Candidates from 10 films that contain oxygen are calculated one by one with PBE+D3(BJ) in GPAW until one has an ionisation energy of 6.48 eV within 0.10 eV. Prior to these calculations, the structures were relaxed with PBEsol.

Previously calculated band gaps of the candidates are given in the table below.

<table>
<tr><th>candidate</th><th>crystal structure</th><th>film</th><th>band gap (eV)</th></tr>
<tr><td>Mg4ZnO5(100)</td><td>–</td><td>13 Å, Mg at the surface</td><td>0.2</td></tr>
<tr><td>MgSiO3(100)</td><td>C2/m</td><td>20.7 Å</td><td>3.4</td></tr>
<tr><td>SnO2(100)</td><td>rutile</td><td>7.2 Å</td><td>1.6</td></tr>
<tr><td>Se2C5O8(0001)</td><td>–</td><td>8 Å, Se at the surface</td><td>1.5</td></tr>
<tr><td>SrBiSbO6(11-20)</td><td>P312</td><td>5.4 Å</td><td>1.3</td></tr>
<tr><td>Al2O3(0001)</td><td>R-3c</td><td>8.7 Å</td><td>4.9</td></tr>
<tr><td>Li3AlGa2O6(010)</td><td>C2/m</td><td>13.0 Å</td><td>2.8</td></tr>
<tr><td>GeO2(101)</td><td>rutile</td><td>9.7 Å</td><td>1.6</td></tr>
<tr><td>Mg10Zn3Sn2O15(100)</td><td>–</td><td>13 Å, Sn at the surface</td><td>0.9</td></tr>
<tr><td>GaInO3(100)</td><td>C2/m</td><td>19.1 Å</td><td>1.7</td></tr>
</table>

For films that contain oxygen, earlier results indicate that the ionisation energy is mostly higher where the band gap is larger. This guides the choice.

For the first candidate, Mg10Zn3Sn2O15(100), the ionisation energy is 5.15 eV. Since the result is too low, we turn to a larger band gap and take Li3AlGa2O6(010) (2.8 eV). It gives 5.68 eV. This is too low, so a crystal with a larger band gap follows: MgSiO3(100) (3.4 eV), which gives 6.53 eV. This crystal matches the target of 6.48 eV within tolerance and is the one sought, found after three runs.